Which of 8 crystals that contain sodium has an effective hole mass of 0.250 mₑ, within 0.020 mₑ? To answer this, HSE06 calculations are run in VASP on one candidate after another. The following table collects the band gap of every candidate, taken from earlier calculations.

| candidate | structure | band gap (eV) |
|---|---|---|
| CsNa2Sb | Heusler | 1.2 |
| CsNa2P | Heusler | 1.6 |
| NaTaO2 | P6_3/mmc | 2.3 |
| CsNa2Bi | Heusler | 0.6 |
| NaAl2AgSe4 | I-4 | 2.8 |
| NaBeBi | P6_3/mmc | 1.3 |
| NaGaSe2 | I-42d | 2.8 |
| CsNa2As | Heusler | 1.2 |

Earlier results for crystals that contain sodium indicate that a larger band gap mostly goes together with a larger effective hole mass. The choice of candidates was based on this.

The first calculation is made for CsNa2Bi and gives 0.135 mₑ.

The value falls short of the target, and the search therefore moves to a larger band gap. For CsNa2Sb, with a band gap of 1.2 eV, the result is 0.252 mₑ.

This crystal therefore meets the target of 0.250 mₑ, and no further candidates need to be examined.